Here the target is a mean nearest-neighbour distance of 2.7347 Å, within 0.0400 Å. There are 14 crystals of space group P6/mmm to choose from. We work through them one at a time with PBEsol in CP2K. The table below gives the known mean atomic mass of each candidate.

```
candidate  mean atomic mass (u)
PdSn                      112.6
MgCo6Ge6                   62.6
NbB2                       38.2
TaB2                       67.5
In                        114.8
LaNi5                      72.1
WB2                        68.5
Ti                         47.9
Hf                        178.5
LaGa2                      92.8
RuSi2                      52.4
HfB2                       66.7
YB2                        36.8
VB2                        24.2
```

In crystals of space group P6/mmm, mean atomic mass and mean nearest-neighbour distance mostly move together. Those with a higher mean atomic mass tend to have a larger mean nearest-neighbour distance. We choose with this in mind.

First up is WB2, with a result of 1.9582 Å.

Too low. The next candidate should have a higher mean atomic mass. We take In (114.8 u), which gives 3.0258 Å.

A straight line through the last two results puts the target at a mean atomic mass of about 102.2 u. Of the candidates left, LaGa2 comes nearest, at 92.8 u, and it gave 2.7501 Å.

That matches 2.7347 Å. The search ends after three runs.